One by one, 8 crystals that contain oxygen can be calculated with PBEsol in Quantum ESPRESSO. The question is which of them has a maximum atomic spin moment of 2.32 μB, within 0.05 μB.

Each candidate's mean nearest-neighbour distance has been calculated before. The values are as follows.

<table>
<tr><th>candidate</th><th>mean nearest-neighbour distance (Å)</th></tr>
<tr><td>MnCoAg2O4 (P-6m2)</td><td>1.9722</td></tr>
<tr><td>Li2CoGeO4 (P2/m)</td><td>1.9743</td></tr>
<tr><td>MnSO4 (Cmcm)</td><td>1.5849</td></tr>
<tr><td>Nb2CoO6 (C2/m)</td><td>1.8650</td></tr>
<tr><td>Ta2CoO6 (C2/m)</td><td>1.8801</td></tr>
<tr><td>BaRu2PbO6 (P4/nbm)</td><td>2.1130</td></tr>
<tr><td>TaCrO4 (I4_1md)</td><td>1.9422</td></tr>
<tr><td>MnCuO2 (C2/m)</td><td>1.8473</td></tr>
</table>

Within crystals that contain oxygen, earlier results link a larger mean nearest-neighbour distance to a smaller maximum atomic spin moment in most cases. That link steers the choice. For MnCoAg2O4, the first candidate, the result is 2.00 μB. The result lies below the target. We move to a crystal with a smaller mean nearest-neighbour distance, TaCrO4 (1.9422 Å), and get 2.32 μB. This crystal meets the target, and the search stops here.